**Finding the biaxial strain in the (11-20) plane at which Zn6Cd2Se3S5 (P3m1) reaches a target minimum direct gap**

To find the biaxial strain in the (11-20) plane that gives Zn6Cd2Se3S5 (P3m1) a minimum direct gap of 0.69 eV (within 0.01 eV), I ran a series of PBE calculations in CP2K. The atomic positions and cell shapes were taken from a prior PBEsol relaxation. The set of settings is fixed at 0, +0.5, +1 and +1.5 %, and runs outside that set are not possible.

At +0.5 % the result is 0.82 eV. That is too high, and from one run alone it is not clear which way to go, so a second run is made at +1.5 %. It gives 0.69 eV. That is within tolerance of the target, so the search stops here.